At which biaxial strain in the (0001) plane does the density of Y2Sc3AlN6 (P3m1) reach 5.04 g/cm³, within 0.01 g/cm³? Calculations with LDA in VASP answer this. The data set covers 0, +0.5, +1 and +1.5 % and no other settings.

First run: at +0.5 %, 5.08 g/cm³.

So far the result is too high. We know that stretching a crystal usually lowers its density. This points to +1 %, which gives 5.04 g/cm³.

The target is met within the tolerance. The search ends after two runs.